Which of 16 films with (010) faces has a surface energy of 1.320 J/m², within 0.100 J/m²? We calculate the surface energy one candidate at a time with PET-OMat-S+D3(BJ) in UPET 0.3.1. Previous calculations supply the mean nearest-neighbour distance for all candidates. We list them here.

```
candidate         crystal structure    film  mean nearest-neighbour distance (Å)
Cd5HgTe3Se3(010)                 Cm   6.7 Å                               2.6735
Al4GaSb4As(010)                  Cm   6.5 Å                               2.5836
TaNbP2(010)                    Imm2   5.0 Å                               2.4609
Si3GeO8(010)                   Immm   9.1 Å                               1.7541
GaInN2(010)                  Pmc2_1   5.8 Å                               1.9673
AlB2AsP2(010)                  Imm2   6.9 Å                               2.0479
CaMgSi(010)                    Pnma   4.4 Å                               2.7107
AlGaIn3As5(010)                  Cm   4.2 Å                               2.4902
Al2BAs3(010)                   Imm2  22.8 Å                               2.2200
LiTaO3(010)                    Cmcm   3.8 Å                               1.9144
Li3Al2GaO6(010)                C2/m   4.3 Å                               1.8640
Al2GaAs3(010)                  Imm2   6.0 Å                               2.4512
MgZnO2(010)                      Cm   8.1 Å                               1.9351
Ga3As2P(010)                   Imm2  18.0 Å                               2.3930
GaIn5As6(010)                    Cm   6.5 Å                               2.5911
TaVO5(010)                   P2_1/m   7.4 Å                               1.7951
```

Among films with (010) faces, a larger mean nearest-neighbour distance mostly goes with a lower surface energy, according to earlier results. This guides which candidate we try.

First comes Al2BAs3(010), with a result of 1.175 J/m². This is too low, so we move to a crystal with a smaller mean nearest-neighbour distance: AlB2AsP2(010), with 2.0479 Å. It gives 1.324 J/m². This crystal meets the target of 1.320 J/m², so the search ends after two runs.